This section determines the biaxial strain in the (001) plane at which the strain normal to the plane of AlNi (CsCl type) reaches 1.54 %, within 0.10 %, using MACE-MPA-0 calculations in MACE 0.3.16. Calculations are available only at the settings -1, -0.5, +0.5 and +1 %.

The opening run is made at +1 % and gives -1.31 %. Physical reasoning fixes the next step. The present value is too low, and a crystal that is stretched in a plane usually gets thinner across it, so the search continues with -0.5 %, giving 0.72 %. A linear estimate from the last two results places the target near -1.11 %. The closest setting available, -1 %, yields 1.50 %. This satisfies the tolerance, which concludes the search.